# Matching a target density within a set of crystals of space group Pmm2 that contain tin

Here the search is over 10 crystals of space group Pmm2 that contain tin for a density of 11.204 g/cm³, allowing 0.200 g/cm³. The calculations are done one at a time with PBEsol in SIESTA.

The mean atomic mass is already known for every candidate, as listed below.

```
candidate	mean atomic mass (u)
In2CuPd3Sn2	106
ZnSnSbP	84
GeSnTeSe	99
ZrAl2Sn	66
Si7Sn	39
Ni6Sn2BiSb	92
Ag3Pt3SnSb	144
Ni3Cu3Sn2	76
Ge2SnAs	85
Ni2AgSn	86
```

Earlier results show that, for crystals of space group Pmm2 that contain tin, those with a higher mean atomic mass mostly have a higher density. The choice of candidates follows this. For the first calculation I took GeSnTeSe. The result is 5.873 g/cm³. Too low, so the next choice is Ag3Pt3SnSb, whose mean atomic mass is higher at 144 u. The result is 13.682 g/cm³. The value is above the target. A crystal with a lower mean atomic mass is needed, so I took In2CuPd3Sn2 (mean atomic mass of 106 u), and it gives 9.646 g/cm³. So the search stops here without a hit. From what we have computed and the rule we followed, the mean atomic mass of the wanted crystal should lie between 106 u and 144 u. None of the remaining untried candidates lies there, and the nearest value we found was 9.646 g/cm³, for In2CuPd3Sn2.